Which of these 12 crystals of space group Cm has a formation energy of −0.9304 eV/atom, within 0.0800 eV/atom? We calculate the formation energy one candidate at a time with PBE in CP2K.

We already have the volume per atom for all candidates from earlier work, as follows.

```
candidate     volume per atom (Å³)
AlGa2Sb2As                    28.1
AlGa3InSb4As                  30.1
Hf3VO8                        13.9
In4SbAs3                      31.6
YGaN2                         14.5
TaWMoAs2P                     16.3
MgZn2O3                       12.5
Al4SbAs2P                     24.5
Ta2Nb2AsP3                    16.4
Ge2Sb2S5                      25.6
ScGa3O6                       11.7
Ga8As7P                       23.6
```

In earlier results for crystals of space group Cm, those with a larger volume per atom have tended to show a higher formation energy, and we use that to choose the next candidate.

Starting with MgZn2O3, we get a formation energy of −1.7769 eV/atom. Too low. Going to a larger volume per atom, we tried Ta2Nb2AsP3 (16.4 Å³) and got −0.9042 eV/atom. So this is the crystal we were looking for, and the search ends after two runs.